# Tuning the pressure of SnSe2 (CdI2 type) through the biaxial strain in the plane normal to [001]

To find the biaxial strain in the plane normal to [001] at which SnSe2 (CdI2 type) has a pressure of 1.8 GPa, within 0.1 GPa, a series of PBE+D3(BJ) calculations was run in the unnamed plane-wave code. Runs can be performed at -3, -2.5, -2, -1.5, -1, -0.5, +0.5, +1, +1.5, +2 and +2.5 %, and at no settings in between.

The search begins at −2.5 %, with a result of 2.1 GPa. At this point the result is too high. It is known that stretching a crystal lowers the pressure in it. This points the search toward −1.5 %, where the value is 1.2 GPa. A straight line through the last two runs reaches the target at about −2.17 %. The nearest available setting is −2 %, which gives 1.6 GPa. Both neighbouring settings, −2.5 % and −2 %, miss the tolerance, although the target of 1.8 GPa lies between their results. The search therefore reports −2 % as the closest, with 1.6 GPa. Interpolating linearly between the two results gives an estimate of about −2.20 %.